The task is to find the share of Al replaced by La at which the lattice parameter a of AlCuO2 (R-3m) reaches 3.1597 Å, within 0.0500 Å. We answer it with PBE+U calculations in SIESTA. Calculations are available only at 0, 33.3, 66.7 and 100 %, so the answer has to be chosen from among these settings.

The first run, at 66.7 %, gives 3.5355 Å. That lies above the target. To learn which way to move, we add a run at 33.3 %, which gives 3.1784 Å. The result agrees with 3.1597 Å to within the tolerance, and no further runs are needed.